Using PET-OMat-S in UPET, we searched for the biaxial strain in the (010) plane at which TaNb2CN2 (Imm2) has a volume per atom of 11.558 Å³, within 0.040 Å³. Only -2, -1, 0, +1 and +2 % are available as settings for the runs.

At 0 %, the result is 11.189 Å³. The current result is too low. Because stretching a crystal usually gives it more volume, the search moved to +1 %, which gave 11.373 Å³. The linear estimate is +2.0 %. The nearest setting we can use is +2 %. It gives 11.553 Å³. The target was 11.558 Å³, and this result is within the tolerance. The search ended after three runs.